We sought the biaxial strain in the (110) plane at which the density of HgAl2Se4 (I-4) reaches 5.51 g/cm³, within 0.02 g/cm³, using PBEsol calculations in VASP. Runs can be performed at -3, -1.5, 0, +1.5 and +3 %, and at no other setting.

The starting point was 0 %, which gave 5.34 g/cm³. So far the result is too low. It is known that stretching a crystal usually lowers its density. The search therefore moves to -3 %. There the value is 5.55 g/cm³. Because the target lies between the results for -3 % and 0 %, we chose -1.5 % in between. This run gave 5.45 g/cm³. The search ends without a suitable setting. The neighbouring settings -3 % and -1.5 % bracket the target of 5.51 g/cm³. Both results lie outside the tolerance. The nearer result is 5.55 g/cm³, obtained at -3 %. Linear interpolation places the target at about -2.4 %.